At what pressure does the minimum direct gap of YGaN2 (P-4m2) come to 1.97 eV, give or take 0.01 eV? This search answers the question with PBEsol calculations run in VASP 6.6.1. Runs are available at 0, 2.5, 5 and 7.5 GPa and at no other settings.

We begin at 0 GPa and obtain 1.75 eV. With the starting setting at the edge of what is available and its result below the target, the search can only proceed in one direction. It moves to 5 GPa, where the calculation returns 1.89 eV. A straight line through the last two runs reaches the target at about 7.9 GPa. The nearest available setting is 7.5 GPa, which gives 1.96 eV. With this result inside the tolerance, we stop after three runs.